Finding a target bulk modulus among crystals that contain indium

Using SevenNet with SevenNet-l3i5, we calculate the bulk modulus of 11 crystals that contain indium one at a time, until one reaches 180.5 GPa within 5.0 GPa.

Before starting, it helps to recall the formation energy of the candidates, known from earlier calculations:

```json
[
  {"candidate": "In4AsP2N (R3m)", "formation energy (eV/atom)": -0.03},
  {"candidate": "Al4GaInN6 (Cm)", "formation energy (eV/atom)": -0.99},
  {"candidate": "ZnIn2SnO6 (R-3)", "formation energy (eV/atom)": -1.47},
  {"candidate": "Nb6InSn (Pm-3)", "formation energy (eV/atom)": -0.09},
  {"candidate": "In2SbAs (P3m1)", "formation energy (eV/atom)": -0.16},
  {"candidate": "In2SnO5 (Pnma)", "formation energy (eV/atom)": -1.45},
  {"candidate": "MgIn4CdO8 (F-43m)", "formation energy (eV/atom)": -1.66},
  {"candidate": "Sc3Al2InN6 (Cm)", "formation energy (eV/atom)": -1.24},
  {"candidate": "Al2In4Sb3N3 (Cm)", "formation energy (eV/atom)": 0.00},
  {"candidate": "InNi3Sn2 (P6/mmm)", "formation energy (eV/atom)": -0.24},
  {"candidate": "In3As2P (I-4m2)", "formation energy (eV/atom)": -0.23}
]
```

To choose among the candidates, we use a trend seen in earlier results for crystals that contain indium: those with a higher formation energy mostly show a lower bulk modulus.

1. For Nb6InSn, the first crystal we calculate, the bulk modulus is 161.3 GPa.
2. The result is below the target. We therefore choose a candidate with a lower formation energy, namely InNi3Sn2 at -0.24 eV/atom, and obtain 110.1 GPa.
3. The calculation for InNi3Sn2 moved away from the target. This shows that the formation energy is not the only thing that counts, and we continue. We are below the target, and a crystal with a lower formation energy comes next: Al4GaInN6, at -0.99 eV/atom. Its result is 177.3 GPa.

That matches the target of 180.5 GPa, so this is the crystal we wanted, and the search is complete after three runs.